For Ti4TaC5 (R-3m), I searched for the strain along [0001] under uniaxial stress that gives a mean nearest-neighbour distance of 2.1504 Å within 0.0010 Å, using PBEsol in VASP 6.6.1. Only -1.5, 0, +1.5 and +3 % can be run, and nothing in between.

First run, at 0 %: 2.1569 Å. Current result: too high. Stretching a crystal usually moves its atoms apart, so the correction points one way, and -1.5 % is the next run. It gives 2.1509 Å. The target was 2.1504 Å, and this result is within the tolerance, which ends the search.